To find which of 12 crystals of space group Imm2 has a formation energy within 0.080 eV/atom of -0.629 eV/atom, I calculated the candidates in turn with PBEsol, using Quantum ESPRESSO 7.5.

Here are the candidates with their mean atomic mass, which I had beforehand:

| candidate | mean atomic mass (u) |
|---|---|
| Al5Ga2InAs2N6 | 38.9 |
| TaSi2Ge2C | 65.7 |
| Nb2AsP | 72.9 |
| AgAu3Bi4O8 | 103.9 |
| Ag4Au4Sn | 148.7 |
| CrCoCu | 58.2 |
| Mn3Pd | 67.8 |
| SiGe2SnO8 | 35.0 |
| NaTi2O4 | 26.1 |
| TaNbCo2Ru2 | 99.0 |
| BaSi6N8 | 27.9 |
| Sc2Al2InN5 | 32.9 |

Earlier results for crystals of space group Imm2 show that those with a higher mean atomic mass mostly have a higher formation energy, so I used that to guide my choice.

I started with CrCoCu, whose formation energy came out at 0.178 eV/atom.

That was too high. I tried NaTi2O4 next, with a mean atomic mass of 26.1 u, which is lower, and found -2.771 eV/atom.

The last two points, on a straight line, suggest a mean atomic mass of about 49.4 u. Among those left, Al5Ga2InAs2N6 is nearest with 38.9 u. It came out at -0.631 eV/atom.

So this is the crystal I was looking for, and I stopped after three runs.